## Dependence of the uniaxial stress of TiSiC2 (P3m1) on the strain along [0001] under uniaxial stress

To find the strain along [0001] under uniaxial stress for which the uniaxial stress of TiSiC2 (P3m1) is 1.96 GPa (within 0.30 GPa), I ran a series of PET-OMAD-S calculations in UPET. Only -2, -1, +1 and +2 % can be used as settings.

Starting at -2 %, I obtain -2.89 GPa.

At this point the result was too low. It is known that more stretching needs more tensile stress, so the next run used +1 % and gave 1.84 GPa.

This falls within the tolerance, which ends the search after two runs.